The question for Mg2C3 (Pnnm) is at which biaxial strain in the (001) plane its in-plane stress reaches 1.955 GPa, within 0.400 GPa. We are answering it with HSE06 calculations in VASP. We can carry out the calculations at -2, -1, +1 and +2 %, and at no other settings.

At -2 %, the starting point, the result is -4.104 GPa.

So far the result is too low. Since more stretching needs more tensile stress, we moved to +1 % next, and that gave 2.104 GPa. At +1 % we get 2.104 GPa, close enough to 1.955 GPa, and the search ends after two runs.